To find the biaxial strain in the (010) plane at which HfMo2N3 (C2/m) has a mean nearest-neighbour distance of 2.1915 Å within 0.0010 Å, runs at several settings are calculated with PBEsol in the unnamed plane-wave code. Calculations are available only at 0, +0.8, +1.6 and +2.4 %.

The first run, at 0 %, gives 2.1726 Å. The value found up to this point is too low. Stretching a crystal usually moves its atoms apart, so the search moves to +0.8 %, where the result is 2.1817 Å. A linear estimate from the two latest runs gives about +1.66 %. Running at +1.6 %, the closest available setting, yields 2.1908 Å. This meets the target of 2.1915 Å within the tolerance, which ends the search.

All the runs described above are collected in the following table, in the order they were carried out.

| strain (%) | mean nearest-neighbour distance (Å) |
|---|---|
| 0 | 2.1726 |
| 0.8 | 2.1817 |
| 1.6 | 2.1908 |